## Finding the biaxial strain in the (0001) plane at which LaLuO3 (P3m1) reaches a chosen strain normal to the plane

For LaLuO3 (P3m1), the question is what biaxial strain in the (0001) plane gives a strain normal to the plane of 1.0 %, within 0.2 %. Runs at different settings were calculated in VASP with r2SCAN. No settings other than -2, -1, +1 and +2 % can be used in the calculations.

A first run is made at -2 %, and it gives 2.3 %. The current result is too high. From physics it is known that a crystal that is stretched in a plane usually gets thinner across it. Following this, the next run used -1 % and gave 1.1 %. The target of 1.0 % is reached at -1 %, where the value is 1.1 %. This needed two runs.